Question: what share of N replaced by As gives Al2Ga3InN6 (Cm) a volume per atom of 24.902 Å³, within 0.600 Å³? The runs below use PBE as implemented in VASP. I can run calculations only at the following settings: 0, 33.3, 66.7, 83.3 and 100 %.

Starting at 83.3 %, I get 22.207 Å³. The value is below the target. To find the direction, I run a second point at 33.3 %, which gives 15.310 Å³.

That moved away from the target. The next run is on the other side, at 100 %, and gives 24.585 Å³. That meets the target: at 100 %, the value is 24.585 Å³, after three runs.